# Matching a target substitution energy within zinc-doped crystals that contain silicon

Which of 15 zinc-doped crystals that contain silicon comes to a substitution energy of 2.008 eV, give or take 0.200 eV? To find out, r2SCAN calculations in the unnamed code are run for one candidate at a time.

The table below lists the change in volume per atom for each candidate, taken from earlier calculations.

```
candidate,crystal structure,defect,change in volume (%)
SiB3,Imma,"Zn-doped, cell of 64 atoms",1.6
CdSiP2,I-42d,"Zn-doped, cell of 32 atoms",0.8
Si,Ia-3,"Zn-doped, cell of 64 atoms",-0.2
Y2AlSi2,Immm,"Zn-doped, cell of 35 atoms",0.4
LaCu2Si2,I4/mmm,"Zn-doped, cell of 25 atoms",0.7
CoNi4Si10,Immm,"Zn-doped, cell of 30 atoms",3.1
CoSi2,fluorite,"Zn-doped, cell of 24 atoms",2.3
Si3N4,P31c,"Zn-doped, cell of 28 atoms",2.6
BaSi2,Pnma,"Zn-doped, cell of 48 atoms",0.0
CoSi,CsCl type,"Zn-doped, cell of 32 atoms",1.5
MnAl2Si,P6_3/mmc,"Zn-doped, cell of 32 atoms",0.0
NiIr2RuSi8,Cmmm,"Zn-doped, cell of 24 atoms",0.8
CuAgHgSiSe4,I-4,"Zn-doped, cell of 32 atoms",-1.5
CdAg2SiS4,Pmn2_1,"Zn-doped, cell of 32 atoms",-1.8
TiPt3Si4,Pm,"Zn-doped, cell of 32 atoms",0.3
```

Within zinc-doped crystals that contain silicon, previous results suggest that a larger change in volume per atom usually comes with a higher substitution energy, so the change in volume per atom serves as a guide.

The calculation for Zn-doped CdAg2SiS4, the first candidate, yields a substitution energy of −0.152 eV.

Since the result lies below the target, the next candidate should have a larger change in volume per atom. The crystal Zn-doped Si, with −0.2 %, gives 1.023 eV.

As the result is too low, the search moves to a larger change in volume per atom and takes Zn-doped Y2AlSi2 (0.4 %), which comes out at 0.996 eV.

With Zn-doped Y2AlSi2 the value went the wrong way, despite what the change in volume per atom suggested, so more than the change in volume per atom is at work here. Further candidates follow. As the result is too low, the search moves to a larger change in volume per atom and takes Zn-doped CdSiP2 (0.8 %), which comes out at 1.854 eV.

This result lies within the tolerance, and the crystal is the one sought.